Effective hole mass among crystals of space group Cm

This entry seeks, among 12 crystals of space group Cm, one with an effective hole mass of 0.12 mₑ, within 0.03 mₑ. The effective hole mass is calculated for one candidate at a time with WC in GPAW 26.7.0. The geometries used here come from an earlier relaxation with PBE. From earlier calculations, the band gap of every candidate is already known:

| candidate | band gap (eV) |
|---|---|
| Al3InP4 | 1.6 |
| Sc3InO6 | 3.2 |
| Sc2AlGaN4 | 1.0 |
| Ga8SbP7 | 0.4 |
| KZrTiBiO6 | 3.0 |
| AlGa4P5 | 1.5 |
| AlGa2InP4 | 1.2 |
| AlB4SbAs4 | 0.6 |
| Al2Ga3InN6 | 1.7 |
| YGa2InN4 | 0.6 |
| Mg6Te5S | 1.8 |
| Cd6Te5S | 0.3 |

The choice is guided by earlier results for crystals of space group Cm: those with a larger band gap mostly have a larger effective hole mass.

The first candidate is Mg6Te5S, with an effective hole mass of 0.49 mₑ. Too high a value calls for a smaller band gap. The candidate AlGa2InP4, with 1.2 eV, is calculated next and gives 0.26 mₑ. Linear estimate: a band gap near 0.8 eV. The closest remaining candidate is Sc2AlGaN4, at 1.0 eV, with a result of 0.42 mₑ. Contrary to the rule of thumb, Sc2AlGaN4 lands further from the target. Other factors besides band gap play a part. With the result too high, AlB4SbAs4 is chosen for its smaller band gap of 0.6 eV. It returns 0.24 mₑ. On a straight line through the previous two results, the target falls at a band gap of about 0.3 eV. Next is Cd6Te5S (0.3 eV), giving 0.13 mₑ. Here the crystal that was looked for is found, and no further candidates are needed.